At which pressure does the shortest interatomic distance of AlN (wurtzite) reach 1.894 Å, within 0.001 Å? Calculations with r2SCAN in the unnamed plane-wave code answer this. Only the settings -2, -1, 0, 0.9, 2.1, 4.5, 9, 15, 22.5 and 30 GPa are available for the runs, so the answer has to be one of these.

At 0 GPa, the first calculation gives 1.888 Å. The value so far is too low. Since pressure usually brings the atoms closer together, the next setting to try is -2 GPa, which gives 1.894 Å. This is within the tolerance of the target, so the search ends here.